We determine the biaxial strain in the (100) plane for which the mean nearest-neighbour distance of NbWTe4 (Pmn2_1) comes to 2.7525 Å, within 0.0008 Å, by a sequence of calculations with PBE+D3(BJ) in VASP. At settings other than -1.2, 0, +1.2 and +2.4 %, no runs could be done.

A first run is made at +2.4 %. It gives 2.7687 Å. It is known that stretching a crystal usually moves its atoms apart. With the current value too high, the search therefore moves to 0 %, where the result is 2.7576 Å. A linear estimate from the last two results places the target near -1.1 %. The run is made at -1.2 %, the closest available setting, and yields 2.7521 Å. Since this value satisfies the tolerance, the search terminates after three runs.